A search over thickness of a hydrogen-capped film with (110) faces for the wanted ionisation energy of C (diamond)

The goal is an ionisation energy of 3.19 eV for C (diamond), within 0.03 eV. We look for the thickness of a hydrogen-capped film with (110) faces that gives it. The runs use PBEsol in VASP 6.6.1. The catch is that runs exist for 3.8, 5, 6.3 and 7.5 Å and for nothing in between.

At 6.3 Å, the first run gives 3.30 eV.

That is too high. One run does not tell us which way to go, so we try 3.8 Å. It gives 3.85 eV.

That step went the wrong way. So we go to the other side, to 7.5 Å. It gives 3.19 eV.

That result falls inside the tolerance. The search ends here, with three runs in total.